This section determines the pressure at which the change in volume per atom of Li8HfO6 (R-3) equals -2.7 % to within 0.3 %, using PBEsol calculations in VASP. The available runs are restricted to 3, 6, 9 and 12 GPa, and no intermediate settings can be computed.

A first calculation at 12 GPa gives -9.1 %. The search began at an extreme of the available settings. The value obtained there was too low, which leaves only settings on one side. Of these, 9 GPa is taken next and gives -7.2 %. The straight line through the two most recent results meets the target at roughly 1.9 GPa. At 3 GPa, the nearest setting that can be used, the calculation gives -2.7 %. This value meets the target of -2.7 % within the tolerance, and no further run is needed.